Biaxial strain in the (001) plane needed for a given strain normal to the plane in InAg5SnSb (Pmm2)

At what biaxial strain in the (001) plane is the strain normal to the plane of InAg5SnSb (Pmm2) equal to 6.7 %, within 0.5 %? PBEsol calculations in VASP give the answer. The search is limited to -3, -1.5, +1.5 and +3 %, as runs at other settings are not possible.

Starting at +3 % gives −3.8 %. The value so far is too low. Since a crystal that is stretched in a plane usually gets thinner across it, the next setting is −1.5 %. It gives 2.6 %.

A straight line through the last two runs reaches the target at about −4.4 %. The nearest available setting is −3 %, which gives 6.5 %. The result lies within the tolerance, so no further run is needed.